In this exercise, we look for the biaxial strain in the (0001) plane at which Li2TaNbO6 (R-3) has a density of 5.572 g/cm³, to within 0.020 g/cm³. The calculations use MACE-MPA-0 in MACE 0.3.16. Keep in mind that runs exist for -1.5, 0, +1.5 and +3 % only.

The first run, at 0 %, gives 5.780 g/cm³. We move to +3 %, since the value so far is too high and stretching a crystal usually lowers its density. This run gives 5.571 g/cm³. The result is within the tolerance, and the search is finished after two runs.